The aim is to find the biaxial strain in the (001) plane at which TiGa3 (I4/mmm) has a mean nearest-neighbour distance of 2.687 Å to within 0.002 Å, using r2SCAN in the unnamed plane-wave code. We can carry out calculations at -0.5, 0, +0.5 and +1 %, and at no other settings.

At 0 % the result is 2.659 Å. At this stage the value is too low. Given that stretching a crystal usually moves its atoms apart, the next setting is +1 %, at 2.686 Å. That is within the tolerance of the target, so the search stops here.